## Tuning the mean nearest-neighbour distance of Ga3Au (Pm-3n) by pressure

This section searches for the pressure that brings the mean nearest-neighbour distance of Ga3Au (Pm-3n) to 2.6789 Å, within 0.0050 Å. All runs use r2SCAN in the unnamed code. For this question, the available settings are 0, 2.5, 5 and 10 GPa, and we cannot compute any values in between.

The search starts at 10 GPa, where the result is 2.5902 Å.

So far the result is too low. We know that pressure usually brings the atoms closer together. This points to 5 GPa, which yields 2.6285 Å.

A linear estimate from the last two points puts the target at about −1.6 GPa. The closest setting available is 0 GPa, and it yields 2.6805 Å.

Since the value is within the tolerance, the search ends.